The minimum direct gap of ZnHgS2 (Cm) was to be brought to 0.40 eV, within 0.01 eV, by choosing the biaxial strain in the (010) plane. Each run used PBEsol in VASP. Runs were possible only at -1.5, -0.75, 0, +0.75 and +1.5 %.

The search started at 0 %, which gave 0.46 eV. Since the result was too high and the direction was not yet known, a run at -1.5 % was added. It returned 0.57 eV.

A linear estimate from the last two runs put the target near +0.82 %. The run at +0.75 %, the closest setting available, gave 0.40 eV. That met the target of 0.40 eV within the tolerance, which closed the search.

All runs described above are listed below in the order in which they were made.

| strain (%) | minimum direct gap (eV) |
|---|---|
| 0 | 0.46 |
| -1.5 | 0.57 |
| 0.75 | 0.40 |